Target: a mean nearest-neighbour distance of 2.334 Å for AlGa5P6 (Pm), within 0.002 Å. Setting varied: biaxial strain in the (001) plane. Method: PBEsol in VASP. Values are available at -3, -1.5, 0, +1.5 and +3 %. Other settings have no entries.

First run: at 0 %, 2.355 Å. The value so far is too high. Since stretching a crystal usually moves its atoms apart, the next run uses -1.5 %. It gives 2.334 Å. This is within the tolerance. The search ends here.